## Tuning the density of SrTi2PbO6 (Pmm2) by strain along [010] under uniaxial stress

Which strain along [010] under uniaxial stress brings the density of SrTi2PbO6 (Pmm2) to 5.791 g/cm³, within 0.004 g/cm³? SevenNet-l3i5 calculations in SevenNet are made at several settings to find out. Runs are available only at 0, +1.2, +2.4 and +3.6 %.

Starting at 0 % gives a value of 5.780 g/cm³.

The starting setting lay at the limit of the range, and its value was below the target. All remaining candidates lay on one side of it. +2.4 % was tried next and gave 5.793 g/cm³.

The value is close enough to the target, so no further run is needed. The search took two runs.

By interpolation, the value of exactly 5.791 g/cm³ corresponds to about +2.03 %.